**Which of the crystals that contain niobium has the wanted minimum direct gap**

Goal: a minimum direct gap of 4.11 eV, within 0.10 eV. Candidates: 15 crystals that contain niobium. Method: PBE0@PBE in GPAW, one candidate per run. Before these calculations, the structures were relaxed with PBEsol. The candidates and their known mean atomic mass are listed here.

```
candidate                  mean atomic mass (u)
Sr2NbBiO6 (Pmm2)                           57.3
Na2TaNbO6 (Pm)                             41.6
BaSrNb4O12 (P2/m)                          43.8
KLiTaNbO6 (R3)                             41.6
Ba2NbBiO6 (Pmm2)                           67.3
RbNbO3 (cubic perovskite)                  45.3
NaNbO3 (Amm2)                              32.8
Na2TaNbO6 (R3)                             41.6
Rb2TaNbO6 (Pmm2)                           54.1
TaNbSe5 (Pmm2)                             95.5
LiNbO3 (P6_3)                              29.6
Li3NbO8 (I-42m)                            20.1
Li6NbAsO8 (P2)                             21.1
K2TaNbO6 (Pm)                              44.8
Li2TaNbO6 (R3)                             38.4
```

Earlier results for crystals that contain niobium help here. In these, the minimum direct gap is mostly smaller when the mean atomic mass is higher.

First candidate: BaSrNb4O12. Result: 6.35 eV.

The result is above the target. We pick a crystal with a higher mean atomic mass. This is Ba2NbBiO6, at 67.3 u. It gives 4.08 eV.

This crystal fits. The search stops here.